Which of 8 crystals that contain aluminium has a Young's modulus of 95 GPa, within 2 GPa, is examined here with SevenNet-0 in SevenNet, the Young's modulus being calculated for one candidate at a time. Earlier calculations provide the mean nearest-neighbour distance for each candidate, as summarized below.

```
candidate	mean nearest-neighbour distance (Å)
AlIn3Sb2P2 (Cm)	2.581
Al4Ni2IrRu (R-3m)	2.539
MnAl4Ag (I4/mmm)	2.551
Al5GaAs3P3 (P31m)	2.405
Sc6Al3Ga2BN12 (P31m)	1.911
AlGa2InO6 (Cm)	1.900
AlCoAu (P3m1)	2.563
Mn3Al6NiCu2 (P2/m)	2.550
```

Earlier results indicate that, within crystals that contain aluminium, the Young's modulus mostly falls as the mean nearest-neighbour distance rises: those with a larger mean nearest-neighbour distance have a lower Young's modulus. The search was directed on this basis.

The first crystal examined is AlGa2InO6, and its Young's modulus is 152 GPa.

The value is too high, and Al5GaAs3P3, having a larger mean nearest-neighbour distance of 2.405 Å, is therefore examined. It gives 88 GPa.

The value is too low, and Sc6Al3Ga2BN12, having a smaller mean nearest-neighbour distance of 1.911 Å, is therefore examined. It gives 148 GPa.

No further crystal was identified. From the results obtained so far and the rule used to guide the search, the desired crystal is expected to have a mean nearest-neighbour distance between 1.911 Å and 2.405 Å, yet none of the remaining candidates falls in this interval. The closest value was found for Al5GaAs3P3, at 88 GPa.